To find the pressure at which Mg2ZnC3N6 (C2/m) has an electronic permittivity of 3.635 (within 0.010), I ran a series of r2SCAN calculations in the unnamed code. It should be said that the calculations are restricted to 0, 4, 8 and 16 GPa.

At 8 GPa, the calculation gives 3.722.

That is too high, and a single run does not show which way to go, so the next run was at 0 GPa. It gave 3.601.

A straight line through the last two runs reaches the target at about 2.2 GPa. The nearest available setting is 4 GPa, which gave 3.635.

This lies within the tolerance, so the search ends here.